### Finding the strain along [11-20] under uniaxial stress that gives TiTaTe4 (P-3m1) the wanted mean nearest-neighbour distance

The goal is a mean nearest-neighbour distance of 2.7573 Å, within 0.0008 Å, for TiTaTe4 (P-3m1). The setting to adjust is the strain along [11-20] under uniaxial stress, and each run uses PBE+D3(BJ) in GPAW 26.7.0. You may choose from -4.5, -3, -1.5 and 0 %, and no other settings are possible.

The first run, at 0 %, gives 2.7637 Å. So far the result is too high, and it is known that stretching a crystal usually moves its atoms apart. The search therefore continues with -1.5 % and obtains 2.7577 Å. That is close enough to 2.7573 Å to lie within the tolerance, so the search stops after two runs.